Matching a required band gap within a set of crystals that contain carbon

This search looked for a crystal among 13 crystals that contain carbon whose band gap was 3.286 eV to within 0.200 eV. Each candidate was calculated separately with mBJ in VASP 6.6.1. Structural relaxation had been done earlier with PBEsol, and those structures were used as input. Values of mean atomic mass, available in advance for all candidates, are listed here.

```
candidate  structure  mean atomic mass (u)
Na2CO3          C2/m                  17.7
CsSeCN          Pnma                  59.5
TiSi2C3         P3m1                  23.3
Si2CO6            C2                  18.2
GeC         wurtzite                  42.3
GeSnC2         P-4m2                  53.8
TiSiC2        P6_3mc                  25.0
Si4SnC5          R3m                  29.1
Al4C3           R-3m                  20.6
SiC         wurtzite                  20.0
HfSiC2        P6_3mc                  57.6
HfSi3Ge3C       Pmm2                  61.6
CO2           P6_322                  14.7
```

The choice was guided by earlier results for crystals that contain carbon: in most of them, a higher mean atomic mass came with a smaller band gap. The search began with Al4C3, whose band gap came out as 2.007 eV. Since the last result fell short of the target, CO2 was tried next, as its mean atomic mass of 14.7 u was lower. It gave 7.337 eV. A straight line through the last two results gave about 19.2 u for the mean atomic mass at the target. The candidate left closest to this was SiC, at 20.0 u, and it gave 3.329 eV. Its result lay close enough to the target of 3.286 eV, so this was the crystal that was looked for.